**Finding a target Debye temperature in crystals that contain nickel**

The task is to find, among 9 crystals that contain nickel, a crystal with a Debye temperature of 356.44 K, give or take 5.00 K. We compute the candidates one by one with PET-OMat-S in UPET. For each candidate, the volume per atom is known from earlier calculations:

\begin{tabular}{lrr}
\hline
candidate & structure & volume per atom (Å³) \\
\hline
Ni2PtIrSi2Ge2 & Pm & 14.315 \\
NiAg2Ru & P4/mmm & 14.962 \\
NiIrRu & I4mm & 13.141 \\
FeCoNi2Pt4 & Pmmm & 13.210 \\
TiNiRuW & P4mm & 14.313 \\
In4NiPd & P4/mmm & 21.354 \\
CoNiIrRuSi8 & P2/m & 14.251 \\
MnNi2 & I4/mmm & 11.667 \\
NiRuSi & P-62m & 12.509 \\
\hline
\end{tabular}

Earlier results for crystals that contain nickel show that a larger volume per atom mostly goes with a lower Debye temperature. This guides the choice.

The first candidate is NiRuSi. Its Debye temperature comes out as 401.62 K. This is too high, so we pick a crystal with a larger volume per atom: Ni2PtIrSi2Ge2, at 14.315 Å³. It gives 353.04 K. The result meets the target of 356.44 K, so this is our crystal.